Which biaxial strain in the (001) plane gives K2Te (antifluorite) a volume per atom of 44.029 Å³, within 0.100 Å³? We answer this with PBE+D3 calculations in GPAW. Here the calculation accepts only a few settings, namely -2, -1, 0, +1 and +2 %.

We start with -1 % and obtain 44.593 Å³.

The last value is too high, and stretching a crystal usually gives it more volume. So we step to -2 %, where the calculation returns 44.048 Å³.

The result matches 44.029 Å³ within the tolerance, which ends the search.